# Density of SrSn2PbO6 (P-6m2) as a function of pressure

Exercise: at which pressure does the density of SrSn2PbO6 (P-6m2) reach 7.20 g/cm³, within 0.02 g/cm³? We answer this with PBEsol calculations in VASP. Consider only 0, 1.5, 3 and 6 GPa, since runs at any other setting are not possible here.

A first calculation at 0 GPa gives 6.95 g/cm³. The current result is too low. It is known that pressure raises the density. The search therefore moves to 1.5 GPa, which gives 7.08 g/cm³. The line through the two most recent results meets the target at roughly 2.9 GPa. Rounded to an available setting, this is 3 GPa, giving 7.20 g/cm³. Since this agrees with the target 7.20 g/cm³ within the tolerance, the search stops here.